### A target minimum direct gap among crystals that contain tellurium

Which of 12 crystals that contain tellurium has a minimum direct gap of 4.14 eV, within 0.20 eV? We calculate the minimum direct gap one candidate at a time with TASK in GPAW. Before these calculations, the structures were relaxed with r2SCAN. Below, each candidate appears with its mean atomic mass, which is already known.

```
candidate,mean atomic mass (u)
GeTe (R3m),100
Ge3Te2Se (C2/m),92
Sc2GeTe2Se2 (I-4m2),82
Cd4TeSe2S (Cm),96
ZrTeO (half-Heusler),78
Ge4Sn3Te6Se (Cm),107
CdCu2SiTe4 (Ama2),97
MgTe (NiAs type),76
K3TeF (Pm-3m),53
SnTe (rock salt),123
Li2Te (antifluorite),47
Zn2CdTeSe2 (P3m1),88
```

The choice is guided by earlier results for crystals that contain tellurium, where a higher mean atomic mass mostly went along with a smaller minimum direct gap.

Candidate one: GeTe. Result: 1.07 eV. The result is below the target, which points to a crystal with a lower mean atomic mass. For MgTe, with a mean atomic mass of 76 u, the value obtained is 4.26 eV. This crystal meets the target, and the search ends after two runs.